Among 9 crystals that contain indium, one with an effective electron mass of 0.30 mₑ to within 0.01 mₑ is sought. Candidates are calculated one after another, using r2SCAN in the unnamed code. Values of band gap for the candidates, as obtained in earlier calculations, are collected below.

| candidate | structure | band gap (eV) |
|---|---|---|
| Ga5InAs3P3 | P31m | 1.0 |
| AlInAg2Te4 | P222_1 | 1.0 |
| AlGa2In3P6 | Cm | 1.5 |
| InAlN2 | P-6m2 | 1.1 |
| NaLiIn4Ag2S8 | C2 | 1.6 |
| LiInTe2 | I-42d | 1.9 |
| GaIn2AsP2 | Cc | 1.0 |
| NaInS2 | I-42d | 2.5 |
| In2Sn2O7 | Fd-3m | 1.1 |

The selection relies on a trend seen in earlier results for crystals that contain indium: a larger band gap mostly accompanies a larger effective electron mass.

1. The first calculation, for LiInTe2, gives 0.25 mₑ.
2. With the value too low, the next choice is NaInS2, whose band gap of 2.5 eV is larger. The calculation gives 0.30 mₑ.

This meets the target within the tolerance, and the crystal sought is thus identified.